This section looks for the biaxial strain in the (0001) plane that brings the mean nearest-neighbour distance of ZnCdTeSe (R3m) to 2.5505 Å within 0.0010 Å. Each run is a Stillinger-Weber calculation in LAMMPS 22 Jul 2025. Runs can only be done at the following settings: -1.6, -0.8, 0, +0.8 and +1.6 %.

We start at -1.6 % and get 2.5354 Å. We know that stretching a crystal usually moves its atoms apart. With the current value too low, that points towards 0 %, and the run there gives 2.5471 Å.

From the last two runs, a linear estimate puts the target at roughly +0.46 %. We run at +0.8 %, as close as we can get, and obtain 2.5531 Å. Here the search runs out of settings. 2.5505 Å lies between what 0 % and +0.8 % give, but both results are outside the tolerance. The nearer one comes from +0.8 %, with 2.5531 Å. A straight line between the two results suggests about +0.45 % as the setting that would reach the target.